For Ta3VO10 (Pm), the strain along [100] under uniaxial stress required to bring the volume per atom to 13.56 Å³, within 0.02 Å³, was established by a series of r2SCAN calculations with VASP. The available settings are restricted to -2, -1, 0, +1 and +2 %.

A first run at 0 % gave 13.41 Å³. The value obtained so far was too low. Since stretching a crystal usually gives it more volume, the search moved to +1 %, which gave 13.49 Å³. A linear estimate from the previous two runs suggests +1.9 %. Accordingly, +2 % was chosen as the nearest available setting, yielding 13.57 Å³. This is within the tolerance, and the search was therefore ended.